This search covers 12 crystals of four elements. The goal is an effective electron mass of 0.22 mₑ within 0.01 mₑ, and candidates are calculated one after another using LDA in FLEUR. The structures used here were first relaxed with PBEsol. The tabulated values were then calculated on those fixed structures.

Previous calculations provide the band gap for every candidate:

| candidate | band gap (eV) |
|---|---|
| Al6Sb3As2P (P3m1) | 0.379 |
| Cs2SnPbI6 (P4/mmm) | 0.592 |
| Na4MgCdCl8 (P2/m) | 3.781 |
| NaTi2BiO6 (Fm-3m) | 1.477 |
| Sr2ZrSnO6 (I4/m) | 4.038 |
| AlGa3AsP3 (R3m) | 1.172 |
| Cs2AlAgF6 (Fm-3m) | 3.228 |
| Sc2AlInN4 (I-4m2) | 1.315 |
| Cs2AgBiBr6 (Fm-3m) | 1.031 |
| Ba2IBrF2 (P4mm) | 4.087 |
| LiZnAlF6 (P312) | 5.597 |
| K3BaSe2Br (P4/mmm) | 0.814 |

We rely on a trend seen earlier for crystals of four elements: where the band gap is larger, the effective electron mass is mostly larger as well. This helps decide which candidate comes next.

1. First up is Cs2AgBiBr6, with a calculated effective electron mass of 0.27 mₑ.
2. Since the value is too high, the next choice is Al6Sb3As2P, whose band gap of 0.379 eV is smaller. It yields 0.22 mₑ.

This crystal falls within the tolerance of the target, so the search ends with it.